Picking out one of the crystals that contain carbon by its bulk modulus

Here 12 crystals that contain carbon are screened for a bulk modulus of 237 GPa, with a tolerance of 10 GPa, by calculating one candidate after the other with PBE in GPAW. The table below lists the formation energy for each candidate, taken from earlier calculations.

| candidate | structure | formation energy (eV/atom) |
|---|---|---|
| ZrTaC2 | P4/mmm | -0.8105 |
| ZrVC2 | P4/mmm | -0.5073 |
| TiTaC2 | P4/mmm | -0.8297 |
| SiGe5C2 | P-42m | 0.5209 |
| GeSiC2 | P4/mmm | 0.9172 |
| HfTaC2 | P4/mmm | -0.8349 |
| Ta3NbC4 | Pm-3m | -0.6446 |
| KYC4 | C2/m | 0.0986 |
| BaCd2TeC | P3m1 | 0.0422 |
| MoC | rock salt | 0.0932 |
| SiC | wurtzite | -0.2410 |
| HfC | P6_3/mmc | -0.7145 |

The choice of candidates is guided by earlier results for crystals that contain carbon, in which a higher formation energy has mostly gone together with a lower bulk modulus.

1. The first candidate is SiC, and its bulk modulus comes out at 215 GPa.
2. That is too low, so the next candidate should have a formation energy that is lower: ZrVC2, with -0.5073 eV/atom. It gives 243 GPa.

That matches the target of 237 GPa, and the search ends after two runs.